I want to find the pressure at which AlIn3AsP3 (Amm2) has a density of 5.52 g/cm³, within 0.01 g/cm³. For this, I run PBE calculations in SIESTA 5.4.2. I can run the calculations only at the following settings: 0, 1, 2 and 3 GPa.

Run 1 is at 2 GPa. It gives 5.45 g/cm³. The result so far is too low. Since pressure raises the density, I move to 3 GPa, which gives 5.52 g/cm³. This is within the tolerance, so I stop here.